**Selecting among crystals that contain chromium by formation energy**

There are 10 crystals that contain chromium to choose from. The aim is a formation energy of -0.52 eV/atom, within 0.08 eV/atom. Candidates are calculated one after the other with PBE in ABINIT.

The following table gives one known value per candidate, the mean atomic mass.

```
candidate  structure  mean atomic mass (u)
NbCrCN           R3m                  42.7
TiCr3O6           R3                  30.0
NaCrP2S7          C2                  32.9
Cr3SnN         Pm-3m                  57.7
CrCoB2          Amm2                  33.1
VCrCl2F6       Fm-3m                  28.8
TiCr3N          R-3m                  43.6
Cr3GeN          R-3m                  48.5
K6CrIrF12       R-3m                  35.3
CrMoB4          Immm                  31.9
```

We use a rule from earlier results for crystals that contain chromium. In these crystals, the formation energy mostly rises with the mean atomic mass. So a higher mean atomic mass points to a higher formation energy.

The first crystal tried is TiCr3N. The result is -0.26 eV/atom. The result is too high. The search moves to a lower mean atomic mass. The next candidate is NbCrCN, at 42.7 u. It yields -0.51 eV/atom. This crystal meets the target within the tolerance. No further candidates are needed.